**Screening crystals that contain zinc for a target effective hole mass**

Using r2SCAN in VASP, candidates from 11 crystals that contain zinc are calculated in turn to find an effective hole mass of 1.68 mₑ, within 0.05 mₑ. Each candidate and its band gap, computed earlier:

| candidate | band gap (eV) |
|---|---|
| MgZnHgTe3 (Cm) | 1.2 |
| Zn4Te2SeS (Pmm2) | 1.4 |
| MgZnCd2S4 (Cm) | 2.2 |
| Mg2ZnCdSe2S2 (Cm) | 1.1 |
| Zn3P2 (P4_2/nmc) | 0.7 |
| Zn5Hg3SeS7 (P3m1) | 0.6 |
| Zn5HgSe2S4 (P3m1) | 1.2 |
| Zn5CdW2N8 (P1) | 2.6 |
| ZnCO3 (R-3c) | 4.3 |
| Zn3HgSe4 (Cm) | 1.0 |
| Zn2Cd9HgS12 (Cm) | 1.5 |

In crystals that contain zinc, band gap is a useful guide, since earlier results mostly pair a larger band gap with a larger effective hole mass.

1. Mg2ZnCdSe2S2 is calculated first and gives 0.63 mₑ.
2. Since the value is too low, Zn5CdW2N8 is tried next for its larger band gap of 2.6 eV. It gives 1.39 mₑ.
3. That is below the target, so the next candidate should have a larger band gap: ZnCO3, whose band gap is 4.3 eV. It gives 1.68 mₑ.

Close enough to 1.68 mₑ, so this crystal is the one looked for.